Setting the biaxial strain in the (001) plane to obtain a target density for ZrCo2Si2 (I4/mmm)

The task is to find the biaxial strain in the (001) plane at which ZrCo2Si2 (I4/mmm) has a density of 6.442 g/cm³, to within 0.020 g/cm³, using calculations with PBE in VASP 6.6.1. You are limited to the settings -2, -1, 0, +1 and +2 %, and no runs can be made at values in between.

As a starting point we take 0 %, and the result is 6.508 g/cm³. Our current result is too high, and we know that stretching a crystal usually lowers its density. This tells us which side of the range to search, and the next run, with +2 %, gives 6.355 g/cm³.

A straight line through the last two runs reaches the target at about +0.9 %. The nearest available setting is +1 %, and it gives 6.429 g/cm³. That is close enough to the target of 6.442 g/cm³, and the search stops after three runs.

The runs discussed so far are summarised below, in the sequence in which they were performed.

| strain (%) | density (g/cm³) |
|---|---|
| 0 | 6.508 |
| 2 | 6.355 |
| 1 | 6.429 |